We searched for the pressure that brings the density of LaAlO3 (R-3c) to 6.82 g/cm³ within 0.02 g/cm³, using SCAN in VASP 6.6.1. The calculations are limited to 0, 3, 6, 9 and 12 GPa.

At 0 GPa, the starting value is 6.55 g/cm³.

With the value too low and given that pressure raises the density, the search continues at 6 GPa: 6.74 g/cm³.

From a straight line through the last two runs, the estimate is 8.5 GPa. The run at 9 GPa, nearest to it, gives 6.82 g/cm³.

That is within tolerance, so no further run is needed. The search took three runs.